Calculations with HSEsol in VASP were used to find at which strain along [0001] under uniaxial stress the minimum direct gap of Bi2TeSe2 (R-3m) came to 1.42 eV, within 0.01 eV. The crystal structures had been relaxed beforehand with HSE06+D3. Calculations could be carried out only at 0, +1.2, +2.4 and +3.6 %.

A first calculation at 0 % yielded 1.26 eV. At the outermost setting, the first run had returned a value below the target. The search continued on the one remaining side with +2.4 %, which gave 1.41 eV. The result lay within the tolerance around the target of 1.42 eV, so no further run was made.